**Matching a required electron affinity among films with (11-20) faces**

Here the task is to find, among 8 films with (11-20) faces, a crystal with an electron affinity of 3.368 eV, within 0.060 eV. The electron affinity is calculated in CP2K 2026.2 with PBE+D3, candidate by candidate. Previous calculations provide the band gap for all candidates.

```
candidate         crystal structure   film  band gap (eV)
BaGeF6(11-20)                  R-3m  3.7 Å           5.69
LaLuO3(11-20)                  P3m1  5.6 Å           2.54
CdPbS2(11-20)                  R-3m  8.0 Å           1.21
HgCdTe2(11-20)                 P3m1  9.2 Å           1.19
GaInSbP(11-20)                  R3m  6.4 Å           0.43
Ga2AsN(11-20)                   R3m  5.5 Å           0.34
Si2GeSnC2(11-20)               P3m1  3.5 Å           0.53
CdHgSeS(11-20)                  R3m  6.5 Å           1.18
```

The choice of candidates rests on earlier results for films with (11-20) faces: in these, a larger band gap usually comes with a smaller electron affinity. First, Si2GeSnC2(11-20) is calculated. Its electron affinity comes out as 3.981 eV. To bring the value down, a crystal with a larger band gap is needed. CdPbS2(11-20), with 1.21 eV, gives 3.486 eV. The value exceeds the target, so the search moves to a larger band gap, taking LaLuO3(11-20) (2.54 eV). Its result is 1.355 eV. Across three runs, the search narrowed the band gap of the wanted crystal to the interval from 1.21 eV to 2.54 eV, as the results and the guiding rule require. The candidate list holds no untried crystal in that interval, and the search ends without a result. The closest value obtained was that of CdPbS2(11-20), 3.486 eV.